I was looking for one among 8 crystals of space group I4/mcm with a maximum zone-centre phonon frequency without LO shift of 254 cm⁻¹, to within 5 cm⁻¹. Each candidate was calculated in turn in LAMMPS 22 Jul 2025 using EAM. Earlier calculations had given the volume per atom for every candidate, listed below.

| candidate | volume per atom (Å³) |
|---|---|
| CoMo2 | 14.32 |
| Co2Ag | 14.46 |
| Ta2Ag | 18.37 |
| NiMo2 | 14.19 |
| Zr2Ni | 17.78 |
| Co2Cu | 12.09 |
| Co2Ni | 11.75 |
| CuAg2 | 15.98 |

In earlier results for crystals of space group I4/mcm, the maximum zone-centre phonon frequency without LO shift was mostly lower when the volume per atom was larger, which I used to pick the next candidate. First I calculated CoMo2. Its maximum zone-centre phonon frequency without LO shift was 347 cm⁻¹. Too high, so I moved to a larger volume per atom and tried Ta2Ag, whose volume per atom is 18.37 Å³. The result was 256 cm⁻¹. That matched the target of 254 cm⁻¹ within the tolerance, which made this crystal the answer.